## Setting the volume per atom of Hf4Co4Si7 (I4/mmm) by adjusting the biaxial strain in the (001) plane

At which biaxial strain in the (001) plane does the volume per atom of Hf4Co4Si7 (I4/mmm) reach 13.899 Å³, within 0.030 Å³? Calculations with PBE in VASP answer this. Calculations can only be carried out at the following settings: 0, +1, +2 and +3 %.

We start at +1 %. The result is 14.105 Å³. It is known that stretching a crystal usually gives it more volume. Since the value so far is too high, this points the search toward 0 %, and that setting gives 13.891 Å³. The search is therefore complete after two runs, with the result within the tolerance.